For AlSb (Cmcm), the strain along [010] under uniaxial stress giving a transverse strain of -0.305 % within 0.080 % is searched for, using PBEsol as implemented in VASP. The settings considered here are restricted to -3, -1.5, +1.5 and +3 %.

An initial run is made at -1.5 % and results in 0.465 %. It is known that a crystal that is stretched in one direction usually shrinks across it. With the current value too high, the calculation was therefore repeated at +3 %, which yielded -0.596 %. A straight line through the last two runs reaches the target at about +1.8 %. The nearest available setting, +1.5 %, gives -0.332 %. The target is thus reached within the tolerance, and the search was completed after three runs.